We look for a crystal with an ionisation energy of 5.7 eV, within 0.1 eV, among 11 films with (110) faces. Candidates are calculated one at a time with HSE06@PBE, using GPAW. The structures used here come from an earlier relaxation with PBEsol.

The following table gives the band gap of the candidates, based on earlier calculations.

```
candidate	crystal structure	film	band gap (eV)
SiCO4(110)	C222_1	4.4 Å	8.4
KF(110)	rock salt	15.0 Å	6.7
Be5Sn5Sb4P6(110)	–	10 Å, Sb at the surface	0.9
GaAlP2(110)	I-42d	5.8 Å	1.1
NaF(110)	rock salt	13.1 Å	7.0
Ga2SbAs(110)	–	8 Å, Sb at the surface	1.1
GaP(110)	zinc blende	17.3 Å	1.7
Cd3Te2Se(110)	–	14 Å, Se at the surface	1.7
ZrHfO4(110)	I4_1/a	3.6 Å	5.6
Rb4HCl3(110)	P4/mmm	9.7 Å	3.8
MgCdTe2(110)	I-42d	9.1 Å	2.7
```

Since earlier results for films with (110) faces mostly pair a larger band gap with a higher ionisation energy, the band gap of each candidate serves as a guide to its ionisation energy.

First, ZrHfO4(110) is calculated, giving 7.3 eV.

This is too high, so the next candidate has a smaller band gap: MgCdTe2(110), whose band gap is 2.7 eV. It gives 6.0 eV.

That is too high. A candidate with a smaller band gap is needed, so Cd3Te2Se(110) (1.7 eV) comes next and gives 5.7 eV.

That value is close enough to 5.7 eV, so this crystal is the one sought, found after three runs.